Search over biaxial strain in the (010) plane for Mg2GaAgSe4 (Pmn2_1). Target minimum direct gap: 1.191 eV within 0.010 eV. Each run is an optB86b-vdW calculation in VASP 6.6.1. The input structures had been relaxed with r2SCAN first. Calculations can be done for 0, +1.2, +2.4 and +3.6 % and for no other settings.

First setting +1.2 %. The value comes out as 1.398 eV. This is too high. One run does not show which way to go, so a second run is made at +2.4 %. It gives 1.297 eV. By a straight line through the last two results, the target lies near +3.7 %. +3.6 % is the closest setting available. It yields 1.194 eV. This is close enough. The search is complete after three runs.